Here is the search for a formation energy of -1.54 eV/atom, within 0.10 eV/atom, among 10 crystals that contain niobium. The formation energy was calculated for one candidate at a time, with r2SCAN in GPAW. The mean atomic mass of each candidate, which was already available, is shown in the table that follows.

| candidate | mean atomic mass (u) |
|---|---|
| TaNb3O10 (Pm) | 44.26 |
| Ti3Nb2Cu5 (P3m1) | 64.71 |
| TiNbCN (P3m1) | 41.70 |
| Nb2Cd3Sb4 (P-43m) | 112.23 |
| TaNbVN3 (P-6m2) | 61.14 |
| Zr3NbN4 (P-6m2) | 52.83 |
| TaNbMo2As8 (P1) | 88.76 |
| HfNbN2 (Cm) | 74.85 |
| ZrHf2NbO8 (Cmmm) | 55.76 |
| Nb2WMoSi8 (Cmm2) | 57.52 |

I chose candidates with one trend in mind: in earlier results for crystals that contain niobium, those with a higher mean atomic mass tend to have a higher formation energy.

ZrHf2NbO8 was calculated first and gave a formation energy of -3.44 eV/atom. The value falls short, which calls for a higher mean atomic mass. TaNbMo2As8, with 88.76 u, gave -0.41 eV/atom. Fitting a straight line to the last two results gives a mean atomic mass of 76.45 u or so for the target. Among the rest, HfNbN2 is closest at 74.85 u, and its value came to -1.54 eV/atom. So this is the crystal in question, and the search ended after three runs.